Selecting a crystal from crystals of three elements by its effective electron mass

This search looks among 12 crystals of three elements for one whose effective electron mass is 1.17 mₑ within 0.04 mₑ, calculating candidates one by one with LDA in CP2K 2026.2. Before these calculations, the structures had been relaxed with rVV10. For each candidate, the minimum direct gap has already been calculated, and these values are collected in the following table.

| candidate | structure | minimum direct gap (eV) |
|---|---|---|
| ZnSn3O4 | P4mm | 1.63 |
| GePbO2 | P4/nmm | 1.47 |
| Ge2SeS | Amm2 | 0.76 |
| H3CBr | P2_1/c | 4.15 |
| H3CF | P2_1/c | 7.20 |
| CdSn3O4 | P4mm | 1.30 |
| B6AsN5 | R32 | 1.55 |
| B6PN5 | R32 | 1.81 |
| Sn2SeS | Amm2 | 0.38 |
| H3CCl | P2_1/c | 5.13 |
| GeSn3O4 | P4mm | 1.51 |
| Ga2Ge2O5 | P-3m1 | 0.75 |

Previous results for crystals of three elements suggest that their effective electron mass mostly rises with the minimum direct gap, being larger where the minimum direct gap is larger. This relation guided which candidates were tried.

Starting with B6PN5, the calculated effective electron mass is 0.68 mₑ.

With the result too low, the search moves to H3CBr, whose minimum direct gap of 4.15 eV is larger, and obtains 1.15 mₑ.

Since this result lies within the tolerance, the crystal is the one sought, and no further candidates were needed.